## Finding the pressure that gives YNbO4 (Cmmm) a chosen mean nearest-neighbour distance

Here is our question. At which pressure does the mean nearest-neighbour distance of YNbO4 (Cmmm) reach 2.005 Å, within 0.001 Å? We answer it with PBEsol calculations in VASP. Only the following settings can be chosen for a run: 0, 1.5, 3 and 4.5 GPa.

Our starting point is 3 GPa. There the calculation gives 2.009 Å. The current value is too high. Here the physics helps, since pressure usually brings the atoms closer together. The next setting is therefore 4.5 GPa. It gives 2.005 Å. This result is within the tolerance. No more runs are needed.